Following the Debye temperature of Cr (bcc) as the pressure changes, up to the target value

The question here is at which pressure the Debye temperature of Cr (bcc) reaches 538 K, within 1 K, and we answer it with PET-OMAD-S calculations in UPET. Now, runs can be done at 0, 2, 4, 6 and 8 GPa, but not at any other setting.

The first run is at 0 GPa, and it comes out at 517 K. An extreme setting was tried first, and its value is too low. The search therefore moves to the remaining side, starting with 2 GPa, which yields 524 K.

A straight line through the last two runs reaches the target at about 6.0 GPa. The nearest setting we can use is 6 GPa, and it gives 537 K. That result is within the tolerance, and the search ends.